### A target isotopically pure lattice thermal conductivity at 300 K among crystals that contain gallium

The target is an isotopically pure lattice thermal conductivity at 300 K of 26.00 W/(m K), with a tolerance of 2.00 W/(m K). We compute candidates from 12 crystals that contain gallium one after the other, using PBEsol in VASP 6.6.1.

Earlier calculations give the Debye temperature for every candidate, as the following table shows.

| candidate | elastic Debye temperature (K) |
|---|---|
| AlGa2As2P (I-4m2) | 377 |
| Al2GaIn2P5 (R3m) | 384 |
| Ga3SbAs2 (I-4m2) | 296 |
| GaAl3As4 (R3m) | 366 |
| GaInB2N4 (I-4) | 790 |
| MgGaInO4 (Imma) | 511 |
| GaIn3Sb4 (Pmm2) | 202 |
| Ga3In2Sb5 (I-4m2) | 224 |
| AlGa3P4 (P-43m) | 451 |
| AlGa2In2P5 (R3m) | 373 |
| AlGa3Sb4 (P-43m) | 261 |
| GaInN2 (I-42d) | 473 |

Earlier results for crystals that contain gallium show that those with a higher Debye temperature mostly have a higher isotopically pure lattice thermal conductivity at 300 K. This guides the choice of the next candidate.

The search opens with GaIn3Sb4. Its isotopically pure lattice thermal conductivity at 300 K is 9.37 W/(m K). This is too low, so we take a crystal with a higher Debye temperature next: GaAl3As4, whose Debye temperature is 366 K. It gives 36.96 W/(m K). The last two results define a line that meets the target at a Debye temperature of roughly 301 K. We choose Ga3SbAs2, with 296 K, and get 20.46 W/(m K). The search ends here without a match. The results so far and the search rule place the wanted Debye temperature between 296 K and 366 K, but none of the untried candidates falls in that range. The closest value comes from Ga3SbAs2, at 20.46 W/(m K).